The search covers 11 crystals that contain oxygen. Goal: a shear modulus of 126.31 GPa, within 4.00 GPa. Each candidate is run separately with MACE-MPA-0 in MACE. Known from earlier calculations, the volume per atom values of the candidates are as follows.

| candidate | structure | volume per atom (Å³) |
|---|---|---|
| SiGe2SnO8 | P-1 | 9.9 |
| Ba2TaSnO6 | R-3m | 15.4 |
| Si4GeSn2CO16 | C2 | 15.0 |
| Zr2Hf2NbO10 | R-3m | 11.1 |
| GdAl2GaO6 | Cm | 11.8 |
| HfSiN2O | Cc | 15.2 |
| Ti2N2O | I4/mmm | 14.5 |
| LiHgO | P4/mmm | 13.7 |
| CaZrAl2O6 | P4/mmm | 10.0 |
| TiO2 | P3_221 | 19.7 |
| AlGa2InO6 | P-3m1 | 11.0 |

Earlier results for crystals that contain oxygen show that a larger volume per atom mostly goes with a lower shear modulus. This guides the choice.

First up: Ti2N2O. Result: 38.40 GPa.

The last result is below the target, so the search moves to a smaller volume per atom. SiGe2SnO8, with 9.9 Å³, gives 128.69 GPa.

With this result, the crystal sought is identified.